**Worked example: finding the biaxial strain in the (0001) plane at which MnTe (NiAs type) reaches a chosen volume per atom**

Let us find the biaxial strain in the (0001) plane at which MnTe (NiAs type) reaches a volume per atom of 21.971 Å³, to within 0.040 Å³. We try settings one at a time, calculating each with VASP at the PBEsol level. Only the settings -1, 0, +1 and +2 % are open to us, so we work with these.

At 0 %, the first calculation gives 21.488 Å³.

The value so far is too low. Since stretching a crystal usually gives it more volume, the next setting should be +2 %. It gives 21.969 Å³. We are within the tolerance now, and the search stops.